This search aims to identify, among 8 crystals of space group Amm2, one whose minimum direct gap equals 1.99 eV within 0.08 eV. The minimum direct gap of each candidate is computed individually with revPBE in GPAW. Structural relaxation had been performed separately, with r2SCAN, before the values reported here were computed. The mean atomic mass is already known for each candidate and is listed in the following table.

```
candidate   mean atomic mass (u)
Ag5PS4Cl2                     64
Ta3VSe10                      99
In5PS4Cl2                     67
Li5PS4Cl2                     22
Y3BiSe2O4                     70
Ba3HfTi2O9                    55
K5PS4Cl2                      35
MgZn2CdS4                     49
```

Earlier results show a trend for crystals of space group Amm2: those with a higher mean atomic mass mostly have a smaller minimum direct gap. Candidates are chosen with this in mind. The first crystal taken up is Ag5PS4Cl2, and its minimum direct gap is found to be 1.76 eV. As the value is too low, a candidate with a lower mean atomic mass is selected, namely MgZn2CdS4, with 49 u. Its result is 2.01 eV. With this result inside the tolerance, the search identifies this crystal as the one sought.